The volume per atom of K2SiF6 (Fm-3m) is to be brought to 14.41 Å³, within 0.02 Å³, by choosing the biaxial strain in the (001) plane. Each run is an r2SCAN calculation in GPAW. Calculations can only be run at the following settings: 0, +0.75, +1.5 and +2.25 %.

The first run, at 0 %, gives 14.29 Å³. So far the result is too low, and stretching a crystal usually gives it more volume. This points to +1.5 %, where we obtain 14.53 Å³. A straight line through the last two runs reaches the target at about +0.75 %. The nearest available setting is +0.75 %, which gives 14.42 Å³. The result agrees with the target of 14.41 Å³ within the tolerance, so no further runs are needed.